## Band gap across crystals of four elements: searching for a target value

We have 13 crystals of four elements and want the one whose band gap is 2.06 eV, give or take 0.20 eV. Each candidate is calculated separately with mBJ in VASP. The crystal structures were relaxed beforehand with r2SCAN, not with the method used for these values. The table below gives the known mean atomic mass of each candidate.

| candidate | mean atomic mass (u) |
|---|---|
| Cd4Hg2Se5S (P3m1) | 106.48 |
| Mg2Hg2SeS3 (P3m1) | 78.12 |
| YNbPb2O6 (P4/mmm) | 69.22 |
| LaYH2O4 (P-1) | 36.73 |
| MgZnCd2Se4 (Amm2) | 78.80 |
| SiGe7Sn2C10 (C2) | 44.70 |
| KScSn2O6 (Amm2) | 41.75 |
| Sc2GaInN4 (Cmmm) | 41.31 |
| HgPbTeSe (R3m) | 153.59 |
| HfSnTe2Se2 (C2) | 118.39 |
| ZnAu2SnS4 (I-42m) | 88.28 |
| KLaHfO4 (P4/nmm) | 60.07 |
| Y3Sc3Ta2O14 (C2) | 44.89 |

A rule of thumb from earlier work on crystals of four elements: where the mean atomic mass is higher, the band gap is mostly smaller. This guides the choice here.

The calculation for LaYH2O4, the first candidate, gives 5.10 eV. The result is above the target, so I moved to a crystal with a higher mean atomic mass, namely Cd4Hg2Se5S (106.48 u). That gives 0.98 eV. The linear estimate through the last two runs is a mean atomic mass near 88.20 u. The best match left is ZnAu2SnS4, with 88.28 u, giving 0.15 eV. The result for ZnAu2SnS4 moved away from the target. The mean atomic mass is a guide here, not the whole story. To bring the value up, the next candidate needs a lower mean atomic mass. That is Y3Sc3Ta2O14, with 44.89 u, which gives 4.70 eV. Fitting a straight line to the last two results gives a mean atomic mass of about 70.07 u. The remaining candidate closest to that is YNbPb2O6 (69.22 u), and it comes out at 1.93 eV. So this crystal is the one, found after five runs.